### Finding the biaxial strain in the (110) plane at which CoCu2 (I4/mmm) reaches a target volume per atom

To find the biaxial strain in the (110) plane that brings the volume per atom of CoCu2 (I4/mmm) to 11.72 Å³ (tolerance 0.01 Å³), we ran a series of MACE-MPA-0 calculations in MACE. Within this study, runs can be made at -1, 0, +1 and +2 % and at no other setting.

A first calculation at 0 % results in 11.62 Å³. At this stage the result was too low. It is known that stretching a crystal usually gives it more volume, so +2 % was chosen next, giving 11.74 Å³. The runs at 0 % and +2 % bracket the target. An intermediate run at +1 % gives 11.69 Å³. Neither +1 % nor +2 %, which are neighbouring settings, gives a result within the tolerance, although the target of 11.72 Å³ lies between their values. The closest result is that of +2 %, namely 11.74 Å³. A linear estimate between the two points gives about +1.6 %.